I tried to determine the pressure at which Al2Ga2SbAs3 (Fmm2) reaches a band gap of 0.701 eV, allowing a deviation of 0.007 eV. All runs were done with PBE in GPAW 26.7.0 with local orbitals. The crystal structures used here had already been relaxed with PBEsol. The settings available to me were 0, 1, 2, 3 and 4 GPa, and no others.

The first calculation was at 4 GPa, and the result was 0.818 eV.

The starting setting was already at the limit of the range, and the value was too high, so only one direction was left to search. The run with 2 GPa gave 0.754 eV.

Using the last two runs for a linear estimate, I expected the target at roughly 0.3 GPa. At 0 GPa, the closest setting I had, the result was 0.684 eV.

The target lay between the results at 0 GPa and 2 GPa, so I tried 1 GPa, which lies between them. It gave 0.720 eV.

Neither 0 GPa nor 1 GPa gives a result within the tolerance of the target, although the target of 0.701 eV lies between their results and the two settings are neighbours. The best I could get was 0.684 eV with 0 GPa. A straight line between the two results reaches the target at roughly 0.5 GPa.